For ZrNbSi2 (Pmmm), which pressure brings the change in volume per atom to -4.651 %, give or take 0.200 %? We find out by running PBEsol in VASP. Only the settings 2.5, 5, 7.5 and 10 GPa can actually be computed here.

Starting at 5 GPa, we obtain -3.280 %.

The value is too high, and one run alone does not show the direction, so we add a run at 2.5 GPa. Result: -1.702 %.

A straight line through the last two runs reaches the target at about 7.2 GPa. The nearest available setting is 7.5 GPa, and it gives -4.727 %.

With -4.727 % at 7.5 GPa, we have reached the target of -4.651 % after three runs.